**Solution sheet: maximum zone-centre phonon frequency without LO shift of crystals that contain tantalum**

The candidates are 11 crystals that contain tantalum. The goal is a maximum zone-centre phonon frequency without LO shift of 776.9 cm⁻¹, within 20.0 cm⁻¹. We calculate the maximum zone-centre phonon frequency without LO shift of one candidate after another, with PET-OMat-S in UPET.

Each candidate has a known mean nearest-neighbour distance from earlier calculations. See the table.

```
candidate,mean nearest-neighbour distance (Å)
Ta3NbCo8 (R3m),2.505
TiTaIr2 (P4/mmm),2.713
Ta2Nb2CrN5 (P-6m2),2.197
TiTa2MoO8 (Imm2),2.006
ZrTaW2Si8 (C222),2.551
TaGaCu4O8 (I-4m2),1.896
Ta2ZnPb (Pmmm),2.854
TaIr3O8 (Cmmm),2.002
Ta2NbVN4 (Pmm2),2.188
Ta2W2CN3 (Imm2),2.206
Zr2TaCo3 (Cm),2.459
```

Among crystals that contain tantalum, earlier results link mean nearest-neighbour distance and maximum zone-centre phonon frequency without LO shift. A larger mean nearest-neighbour distance mostly means a lower maximum zone-centre phonon frequency without LO shift. We pick candidates on that basis.

1. We begin with Zr2TaCo3 and get 284.9 cm⁻¹.
2. This is too low, so we need a smaller mean nearest-neighbour distance. TaGaCu4O8 has 1.896 Å. Its result is 832.2 cm⁻¹.
3. A linear estimate from the last two results gives a mean nearest-neighbour distance of about 1.953 Å. The closest remaining candidate is TaIr3O8 (2.002 Å). Its result is 783.8 cm⁻¹.

This crystal fits. The search stops here.